We searched for the strain along [001] under uniaxial stress at which the volume per atom of WSi2 (I4/mmm) equals 13.59 Å³ to within 0.02 Å³. All runs used PBEsol as implemented in CP2K. The calculations are limited to -2, -1, 0, +1 and +2 %.

We started at 0 % and obtained 13.42 Å³. So far the result is too low. It is known that stretching a crystal usually gives it more volume. The search therefore moves to +2 %. There the value is 13.60 Å³. This meets the tolerance. In total, the search required two runs. Interpolating between the runs, exactly 13.59 Å³ would be reached at about +1.89 %.